We want the thickness of a film with (11-20) faces at which TaNbCN (R3m) has a work function of 3.847 eV, to within 0.004 eV, and we find it with PBE calculations in Quantum ESPRESSO. Runs are possible at 4.7, 6.3, 7.9 and 9.5 Å, and at no other settings.

The search opens at 6.3 Å, with a result of 3.870 eV. It is too high so far, but one run alone cannot tell us which way to move. A second run at 4.7 Å gives 4.114 eV. Moving that way took the value away from the target. On the other side, at 7.9 Å, the run gives 3.860 eV. The result moved toward the target without reaching it. A run further on, at 9.5 Å, gives 3.849 eV. This is close enough to the target of 3.847 eV, and the search stops.